The aim is to find, among 12 crystals that contain aluminium, one with a formation energy of -0.433 eV/atom within 0.020 eV/atom. Candidates are calculated one after the other with optB88-vdW in CP2K 2026.2. The following table lists the mean atomic mass of each candidate, which is already available.

| candidate | mean atomic mass (u) |
|---|---|
| AlGa4Sb5 (I-4m2) | 91.5 |
| AlRu (CsCl type) | 64.0 |
| Al3Pd2 (P-3m1) | 58.8 |
| LaAl2 (cubic Laves) | 64.3 |
| AlB7As2N6 (Pm) | 21.0 |
| Al3GaIn2Sb5As (Cm) | 88.7 |
| TiNbAlC (P-6m2) | 44.9 |
| Al2SbAs (R3m) | 62.7 |
| Al3GaIn2As6 (Cm) | 69.2 |
| Al2Ru (Pnma) | 51.7 |
| Al2Ru (Fddd) | 51.7 |
| ZrNb3Al2C2 (P3m1) | 56.0 |

For crystals that contain aluminium, earlier results indicate that the formation energy is mostly higher where the mean atomic mass is higher. The choice of candidates follows this. The search begins with AlGa4Sb5. Its formation energy is -0.177 eV/atom. This is too high, so a crystal with a lower mean atomic mass is next: LaAl2, with a mean atomic mass of 64.3 u. It gives -0.522 eV/atom. A linear estimate from the last two results places the target near a mean atomic mass of 71.3 u. The closest remaining candidate is Al3GaIn2As6, at 69.2 u, with -0.416 eV/atom. This crystal satisfies the tolerance and is the one looked for, and the search concludes after three runs.